At which biaxial strain in the (0001) plane does the volume per atom of Hf2Se3S (P3m1) come to 23.636 Å³, within 0.070 Å³? I answered this with calculations using rev-vdW-DF2 in CP2K 2026.2. Only -2, -1, 0, +1 and +2 % can be used as settings.

At 0 %, the first calculation yields 24.388 Å³. At this point the result was too high. It is known that stretching a crystal usually gives it more volume, so the next run used -1 % and gave 24.022 Å³. A straight line through the last two runs reaches the target at about -2.1 %. The nearest available setting is -2 %, which gives 23.652 Å³. This falls within the tolerance, which ends the search after three runs.